This section locates the share of Hf replaced by Ta at which the calculated bulk modulus of HfB2 (P6/mmm) equals 280.6 GPa, within 3.0 GPa. All runs use PBEsol in VASP 6.6.1. No setting other than 0, 25, 50, 75 and 100 % can be sampled.

The first run, at 100 %, gives 319.9 GPa. The first run used a setting at one end of the available range and gave a value above the target, so only settings on one side remain. The next run, at 50 %, gives 292.5 GPa.

The last two results, joined by a straight line, meet the target at roughly 28 %. At 25 %, the nearest setting, the calculation yields 278.7 GPa. This value falls inside the tolerance, which concludes the search.